# Minimum direct gap of AlInAsP (R3m) as a function of biaxial strain in the (0001) plane

For AlInAsP (R3m), the minimum direct gap is to be brought to 0.807 eV, within 0.005 eV, by choice of biaxial strain in the (0001) plane. Each run is a calculation with PBE in FLEUR. The geometries come from an earlier relaxation with PBEsol. Admissible settings: 0, +1, +2 and +3 %. No intermediate values can be computed.

A first calculation at 0 % returns 0.825 eV. The first run lies at a limit of the range, and its result is too high. Only one direction is left. The run at +2 % gives 0.772 eV. A line through the last two points meets the target at about +0.7 %. The run at +1 %, the nearest setting, yields 0.806 eV. The deviation from the target 0.807 eV is within the tolerance. The search ends here.